## Screening crystals of three elements by bulk modulus

Search among 14 crystals of three elements for a bulk modulus of 214 GPa within 6 GPa, calculating one candidate at a time with GFN1-xTB in tblite 0.8.0.

Mean nearest-neighbour distance for each candidate, from earlier calculations:

```
candidate,structure,mean nearest-neighbour distance (Å)
In3AsP2,C222_1,2.59
Si2PbN4,I-42d,1.81
Si2SnC5,P3m1,1.73
TiSi3C4,R3m,1.92
Si4GeC5,I-4m2,1.94
VGa3O7,R3m,1.77
Si3GeSn2,Imm2,2.51
Ga3BAs4,P-43m,2.29
Si2PbN4,Cc,1.80
In3AsP2,I-4m2,2.59
Si7SnC8,Pm,1.93
SiGeC6,P-4m2,1.70
ScIn5N6,P31m,2.07
Al2AsP,P-3m1,2.55
```

Earlier results for crystals of three elements show that those with a larger mean nearest-neighbour distance mostly have a lower bulk modulus. This guides the choice.

Run 1 is Si2PbN4 (I-42d), with bulk modulus at 135 GPa.

The value lies below the target, and a candidate with a smaller mean nearest-neighbour distance is taken: Si2SnC5 (1.73 Å), which gives 211 GPa.

That meets the target. The search ends with this crystal after two runs.